Screening of crystals of space group Cmme for density

Among 13 crystals of space group Cmme, a crystal with a density of 7.4 g/cm³ within 0.4 g/cm³ is sought. The density is obtained for one candidate after another from PBEsol calculations in VASP 6.6.1.

The table below lists the known mean atomic mass for each candidate.

| candidate | mean atomic mass (u) |
|---|---|
| AgW | 145.86 |
| AgAuO | 106.95 |
| MnFeCo | 56.57 |
| Fe2Ni | 56.79 |
| Mg3AsP | 35.76 |
| TiAlW4 | 135.03 |
| Cd3BiP | 115.44 |
| Li3TlSe2 | 63.86 |
| Li3AuSe2 | 62.62 |
| Y3TaO7 | 50.88 |
| YSc2AlN4 | 32.73 |
| InAg3O2 | 78.40 |
| CdSnSe | 103.36 |

Previous results for crystals of space group Cmme suggest that a higher mean atomic mass is mostly accompanied by a higher density. The next candidate is chosen on this basis.

For Li3AuSe2, the first candidate, the calculated density is 4.2 g/cm³.

To raise the result, the next crystal has a higher mean atomic mass: CdSnSe, at 103.36 u. Its calculation gives 6.8 g/cm³.

The linear estimate based on the last two results corresponds to a mean atomic mass of approximately 112.76 u. The next candidate is therefore Cd3BiP, with 115.44 u, which gives 7.4 g/cm³.

This is the crystal in question, and no further candidates are examined.